Which of 12 crystals of space group P6_3/mmc has a shear modulus of 34.9 GPa (tolerance 1.0 GPa)? Candidates are evaluated sequentially with LDA in CP2K.

From earlier calculations, the candidates have the following mean nearest-neighbour distances:

| candidate | mean nearest-neighbour distance (Å) |
|---|---|
| YAgO2 | 2.0778 |
| MoTe2 | 2.7085 |
| CsHgSb | 3.1741 |
| MoS2 | 2.3855 |
| InSe | 2.6280 |
| KHgSb | 3.0606 |
| MoSe2 | 2.5108 |
| GaS | 2.3138 |
| Sn | 2.7725 |
| ScN | 2.1149 |
| InTlS2 | 2.7444 |
| YCuO2 | 1.9080 |

Earlier results for crystals of space group P6_3/mmc show that a larger mean nearest-neighbour distance mostly accompanies a lower shear modulus. This trend guides the choice of candidates.

1. Initial candidate: GaS, with 23.7 GPa.
2. The last value lies below the target. Moving to a smaller mean nearest-neighbour distance, YAgO2 (2.0778 Å) is calculated, and 30.6 GPa is obtained.
3. The last two points, taken as linear, give a mean nearest-neighbour distance of about 1.9307 Å for the target. The nearest remaining candidate, YCuO2 with 1.9080 Å, gives 35.5 GPa.

This crystal meets the criterion. The search ends after three runs.